# Tuning the density of TaSiC2 (R3m) through the strain along [1-100] under uniaxial stress

To find the strain along [1-100] under uniaxial stress that gives TaSiC2 (R3m) a density of 8.00 g/cm³ (within 0.01 g/cm³), I ran UPET with PET-OMAD-S at several settings. The calculations can only be done at -2.4, -1.6, -0.8 and 0 %, so those are the values to pick from.

I started at 0 %. That gave 7.93 g/cm³. The value is too low. From physics, stretching a crystal usually lowers its density. So the next run uses -0.8 %. The result is 7.97 g/cm³. A linear estimate from the last two runs puts the target near -1.40 %. I used -1.6 %, the closest setting available. The result was 8.00 g/cm³. This lies within the tolerance of the target. The search took three runs.